**A crystal among tantalum-doped crystals that contain boron with the target change in volume per atom**

To find which of 8 tantalum-doped crystals that contain boron has a change in volume per atom within 0.100 % of 0.559 %, I calculated the candidates in turn with r2SCAN, using VASP. Here is the distance to the site's neighbours for each candidate, taken from earlier calculations:

```
candidate,crystal structure,defect,mean distance to neighbours (Å)
HfB2,P6/mmm,"Ta-doped, cell of 24 atoms",2.488
VB2,P6/mmm,"Ta-doped, cell of 24 atoms",2.346
ThWB4,Cmmm,"Ta-doped, cell of 24 atoms",2.465
ScCo3B2,P6/mmm,"Ta-doped, cell of 36 atoms",2.816
V3B2,P4/mbm,"Ta-doped, cell of 30 atoms",2.330
YB2C2,P4/mbm,"Ta-doped, cell of 40 atoms",2.641
Nb3B2,P4/mbm,"Ta-doped, cell of 30 atoms",2.463
ZrB2,P6/mmm,"Ta-doped, cell of 24 atoms",2.511
```

I chose with one rule in mind: for tantalum-doped crystals that contain boron, earlier results show the distance to the site's neighbours and the change in volume per atom mostly move in opposite directions, so a larger distance to the site's neighbours points to a smaller change in volume per atom.

The first candidate was Ta-doped HfB2. Its change in volume per atom is -1.100 %. As the last result was too low, the search moved to a smaller distance to the site's neighbours and took Ta-doped VB2 (2.346 Å), giving 2.641 %. A linear estimate from the two latest results gives a distance to the site's neighbours near 2.425 Å. I picked Ta-doped Nb3B2, whose distance to the site's neighbours of 2.463 Å is closest, and found -0.037 %. The search has come up empty. From what I have computed so far, and from the rule that steered the search, the distance to the site's neighbours of the crystal we are after ought to lie between 2.346 Å and 2.463 Å. None of the untried candidates has a value there. For Ta-doped Nb3B2 I found -0.037 %, which is the closest result.